# Finding the share of B replaced by Ga that gives BN (P-6m2) a chosen Young's modulus

The aim is a Young's modulus of 210 GPa for BN (P-6m2), within 6 GPa, and the setting to vary is the share of B replaced by Ga. Each run is an r2SCAN+rVV10 calculation in VASP. I can only run the calculation at 0, 16.7, 83.3 and 100 %, so I will restrict the search to these settings.

At 100 % I obtain 129 GPa. My first run used a setting at one end of the range, and the value came out too low. That leaves settings on one side only, so I try 16.7 % next, which gives 211 GPa. That is within the tolerance, so I stop here. Interpolating between the runs, I would expect exactly 210 GPa at about 17.7 %.